## Finding a crystal with a wanted longitudinal speed of sound among crystals of space group P4/nmm

Among 10 crystals of space group P4/nmm, one with a longitudinal speed of sound of 4.2 km/s, within 0.1 km/s, is sought. Candidates are calculated one at a time with LDA in GPAW 26.7.0.

The following values of mean nearest-neighbour distance for the candidates come from earlier calculations.

<table>
<tr><th>candidate</th><th>mean nearest-neighbour distance (Å)</th></tr>
<tr><td>NaCuSe</td><td>2.626</td></tr>
<tr><td>TiSiSe</td><td>2.552</td></tr>
<tr><td>SrClF</td><td>2.626</td></tr>
<tr><td>CaZnSbF</td><td>2.500</td></tr>
<tr><td>LiZrSiP</td><td>2.517</td></tr>
<tr><td>CsLiSe</td><td>2.913</td></tr>
<tr><td>BaClF</td><td>2.773</td></tr>
<tr><td>CaClF</td><td>2.494</td></tr>
<tr><td>NaLiSe</td><td>2.646</td></tr>
<tr><td>NaCuS</td><td>2.521</td></tr>
</table>

The choice rests on earlier results for crystals of space group P4/nmm, in which a larger mean nearest-neighbour distance mostly comes with a lower longitudinal speed of sound.

1. First up is TiSiSe, with a result of 6.9 km/s.
2. That is too high, so a crystal with a larger mean nearest-neighbour distance comes next: BaClF, with 2.773 Å. It gives 4.2 km/s.

Its result matches the target of 4.2 km/s within the tolerance, and the search stops after two runs.